In this example we search for a value of the pressure. At that value, the mean nearest-neighbour distance of WSnO5 (I4mm) should be 1.875 Å, give or take 0.001 Å. We use SevenNet-l3i5 in SevenNet for every run. Only the following settings can be chosen for a run: 0, 3, 6 and 9 GPa.

We begin at 0 GPa. The first run gives 1.886 Å. The current value is too high. Here the physics helps, since pressure usually brings the atoms closer together. The next setting is therefore 6 GPa. It gives 1.865 Å. From the last two runs, a linear estimate gives about 3.1 GPa. The nearest available setting is 3 GPa. It yields 1.875 Å. This is within the tolerance. So the search stops here.